I wanted to find the strain along [0001] under uniaxial stress at which AlGa2InO6 (R3) has a density of 6.334 g/cm³, give or take 0.010 g/cm³, and used PBEsol in Quantum ESPRESSO 7.5 to get there. I can only run the calculations at -3, -1.5, 0, +1.5 and +3 %, so the answer has to come from one of those settings.

My first run was at 0 %, which gives 6.232 g/cm³.

The result so far is too low, and stretching a crystal usually lowers its density. That points to -3 %, and the run there gave 6.334 g/cm³.

With 6.334 g/cm³ at -3 %, the target of 6.334 g/cm³ is met after two runs.